This section locates the pressure at which the calculated density of Mg2Pb (antifluorite) equals 5.67 g/cm³, within 0.02 g/cm³. All runs use r2SCAN in GPAW. No setting other than 0, 1.5, 3 and 4.5 GPa can be sampled.

We start at 4.5 GPa and obtain 5.83 g/cm³. The value obtained so far is too high. It is known that pressure raises the density, so the search moves to 3 GPa and obtains 5.68 g/cm³. No further adjustment is required, as this result meets the tolerance.